For TaN (NiAs type), the biaxial strain in the (0001) plane required for a maximum zone-centre phonon frequency without LO shift of 564 cm⁻¹ within 6 cm⁻¹ is located by successive optB88-vdW runs in CP2K. Calculations are available only at the following settings: -4.5, -3, -1.5 and 0 %.

The first setting, 0 %, yields 513 cm⁻¹. With the first result, obtained at the end of the range, lying below the target, the remaining candidates all lie on one side. −3 % follows and yields 582 cm⁻¹. The results at −3 % and 0 % bracket the target. A run at −1.5 %, between them, yields 552 cm⁻¹. The target of 564 cm⁻¹ falls between the results of the adjacent settings −3 % and −1.5 %, and neither result lies within the tolerance, so no setting qualifies. The best available is −1.5 %, giving 552 cm⁻¹. Interpolating linearly gives an estimate of about −2.1 %.